The aim is to find the pressure that brings the c-axis product of resistivity and mean free path of PdTe2 (CdI2 type) to 13.23 ×10⁻¹⁶ Ω m², within 0.10 ×10⁻¹⁶ Ω m². We answer this with r2SCAN in the unnamed plane-wave code. The available settings are limited to 0, 1, 2 and 3 GPa.

At 0 GPa, the first calculation yields 15.70 ×10⁻¹⁶ Ω m². Because the first run already sits at the end of the available range and its result is too high, the search continues on the one remaining side with 2 GPa, which yields 14.22 ×10⁻¹⁶ Ω m². A linear estimate from the last two runs places the target near 3.3 GPa. We run the closest available setting, 3 GPa, and obtain 13.20 ×10⁻¹⁶ Ω m². The search therefore ends after three runs, since the result falls within the tolerance.